# Tuning the density of HfTi3Si4 (Pmmm) by pressure

At which pressure does HfTi3Si4 (Pmmm) have a density of 6.074 g/cm³, to within 0.020 g/cm³? We address this with r2SCAN calculations in VASP. Runs were possible only at the settings 0, 2.5, 5 and 7.5 GPa.

We begin at 0 GPa. The result is 5.946 g/cm³. The value obtained so far is too low. Since pressure raises the density, the search moves to 5 GPa. This run gives 6.166 g/cm³.

By a linear estimate, the target lies at roughly 2.9 GPa. The run is made at 2.5 GPa, the nearest available setting. It returns 6.061 g/cm³. The run at 2.5 GPa gives 6.061 g/cm³, which is close enough to 6.074 g/cm³. This concludes the search.